A search among crystals that contain calcium for a prescribed band gap

For 14 crystals that contain calcium, the band gap is computed candidate by candidate with PBE in Quantum ESPRESSO until one reaches 1.73 eV within 0.20 eV.

From earlier calculations, the candidates have the following formation energies:

```
candidate,structure,formation energy (eV/atom)
CaCuP,P6_3/mmc,-0.88
CaBe3O4,Amm2,-2.47
CaHgAs,P-62m,-0.62
CaRuSO2,P4/mmm,-1.29
Ba7CaHf8O24,Pm-3m,-3.35
CaLa2MoO6,R-3,-2.84
CaSc2HfO6,R3,-3.43
Ca2I2O,Cmmm,-1.94
Ca2Zr2SO5,Pmn2_1,-3.01
BaCaLuAsO6,P4/nmm,-2.55
SrCaAl4Si4,P2/m,-0.30
Ca2MgMoO6,I4/m,-2.62
SrCaRu2O6,P4/mmm,-1.72
Ca8SbAsP2I4,P-1,-1.43
```

For crystals that contain calcium, a smaller band gap is mostly found together with a higher formation energy, according to earlier results. Candidates are chosen accordingly.

Initial candidate: CaCuP, with 0.00 eV. The last value lies below the target. Moving to a lower formation energy, SrCaRu2O6 (-1.72 eV/atom) is calculated, and 0.00 eV is obtained. The result is too low. Next is a crystal with a lower formation energy: Ca2MgMoO6, with -2.62 eV/atom. It gives 2.39 eV. The last two points, taken as linear, give a formation energy of about -2.37 eV/atom for the target. The nearest remaining candidate, CaBe3O4 with -2.47 eV/atom, gives 3.81 eV. Contrary to the rule, the result for CaBe3O4 is further from the target. Formation energy therefore does not fully control the result. The next candidate, Ca2I2O, has a higher formation energy of -1.94 eV/atom, chosen because the last result was too high. Its result is 1.86 eV. This is the crystal that was sought, and the search ends.